Using PET-OMat-S in UPET 0.3.1, we will search for the share of Al replaced by Ga at which the lattice parameter c of InAlN2 (R-3m) comes to 15.48 Å, allowing a deviation of 0.01 Å. Keep in mind that runs can only be done at the following settings: 0, 33.3, 66.7 and 100 %.

As a first run, we take 100 %. This gives 15.63 Å. At this point the search has one direction open: the first run used an end setting and its value was too high. So 66.7 % is next, and it gives 15.55 Å. From the last two runs, a linear estimate puts the target at roughly 38 %. We take 33.3 %, the nearest available setting, and obtain 15.48 Å. Since this lies within the tolerance, no further runs are needed.